Among 10 crystals with the cubic perovskite structure, one with a formation energy of -1.0951 eV/atom, within 0.0500 eV/atom, is sought. Candidates are calculated one at a time with PET-OMat-S in UPET 0.3.1. The following table gives, for each candidate, the mean nearest-neighbour distance obtained in earlier calculations.

```
candidate  mean nearest-neighbour distance (Å)
CsHgBr3                                 3.0791
KCuH3                                   2.0162
RbHgBr3                                 3.0580
KCrH3                                   2.1104
YTiS3                                   2.5291
RbGeBr3                                 3.0206
KNbH3                                   2.1963
PrFeS3                                  2.4670
KTiH3                                   2.1704
LuFeTe3                                 2.7869
```

The choice is guided by earlier results for crystals with the cubic perovskite structure, in which the formation energy is mostly lower where the mean nearest-neighbour distance is larger.

1. First, KCuH3 is calculated, giving 0.0273 eV/atom.
2. Since the result is too high, LuFeTe3 is taken next, with its larger mean nearest-neighbour distance of 2.7869 Å. It gives -0.0114 eV/atom.
3. Since the result lies above the target, the next candidate should have a larger mean nearest-neighbour distance. The choice is CsHgBr3 (3.0791 Å), giving -1.1244 eV/atom.

This crystal is therefore the one sought, found after three runs.